The question here is which strain along [11-20] under uniaxial stress brings the transverse strain of WP (WC type) to -0.533 %, within 0.050 %. We answer it with rVV10 calculations in VASP 6.6.1. Only -2, -1, +1 and +2 % are available as settings for the runs.

The search opens at -1 %, with a result of 0.259 %.

The value so far is too high. Since a crystal that is stretched in one direction usually shrinks across it, the next setting to try is +1 %, which gives -0.257 %.

Drawing a straight line through the last two results puts the target near +2.1 %. We take +2 %, the closest setting on offer, and get -0.514 %.

This meets the target of -0.533 % within the tolerance, so no further runs are needed. In all, the search took three runs.

The table below lists every run described above, in the order in which they were made.

```
strain (%)  transverse strain (%)
-1                          0.259
1                          -0.257
2                          -0.514
```